A band gap of 1.841 eV, to within 0.100 eV, is sought among 10 crystals that contain oxygen. Each candidate in turn is calculated with LDA in the unnamed code. Previous calculations give the formation energy for each of the candidates. These values are set out in the table that follows.

```
candidate               formation energy (eV/atom)
WBi2O6 (Aea2)                               −2.011
Ba2SrCaTi4O12 (I4/mmm)                      −3.509
YSc2AlO6 (R3)                               −3.699
LaYO3 (C2/m)                                −3.792
TiV2RuO8 (Imm2)                             −2.554
TaRuO4 (Cmmm)                               −2.225
CaMgCo4O8 (Amm2)                            −1.797
Ba3HfO5 (I4/mcm)                            −3.186
Sr2ZrHfO6 (P4/mmm)                          −3.626
K2TaNbO6 (I4mm)                             −2.948
```

The choice is guided by earlier results for crystals that contain oxygen: within that group, those with a higher formation energy mostly show a smaller band gap.

The first candidate is Ba3HfO5, with a band gap of 2.672 eV. The result is above the target, which points to a crystal with a higher formation energy. TiV2RuO8, whose formation energy is −2.554 eV/atom, gives 0.000 eV. A straight line through the last two results puts the target at a formation energy of about −2.989 eV/atom. Of the candidates left, K2TaNbO6 comes closest (−2.948 eV/atom), and it gives 1.816 eV. The crystal sought has therefore been found, after three runs.